Target: a volume per atom of 10.59 Å³ for TiTaGaO6 (P4_2nm), within 0.02 Å³. I vary the pressure and calculate with PBE, using Quantum ESPRESSO. Only 0, 2.5, 5 and 7.5 GPa can be computed, so I stay with those.

I start at 0 GPa. It gives 10.96 Å³. The value so far is too high. Since pressure lowers the volume per atom, I moved to 5 GPa, which gave 10.71 Å³. A linear estimate gives about 7.4 GPa. I take 7.5 GPa, the nearest setting, and get 10.60 Å³. That is within the tolerance, so I stop here.